Finding the biaxial strain in the (110) plane that gives SrHfO3 (P4/mbm) its desired mean nearest-neighbour distance

At which biaxial strain in the (110) plane does the mean nearest-neighbour distance of SrHfO3 (P4/mbm) reach 2.184 Å, within 0.004 Å? Calculations with PBE in CP2K 2026.2 are used to answer this question. Calculations are available only at the following settings: -4.5, -3, -1.5 and 0 %.

An initial run is made at 0 %, and it gives 2.196 Å. It is well established that stretching a crystal usually moves its atoms apart. As the current result was too high, the setting −3 % was the sensible next choice, and it returned 2.154 Å. Drawing a straight line through the last two points places the target near −0.9 %. The run is made at −1.5 %, the nearest possible setting, and returns 2.175 Å. The target of 2.184 Å lies between the results for −1.5 % and 0 %, two settings that sit next to each other, and both fall outside the tolerance. The better of them is −1.5 %, with 2.175 Å. Were a setting between them available, linear interpolation indicates it would lie near −0.9 %.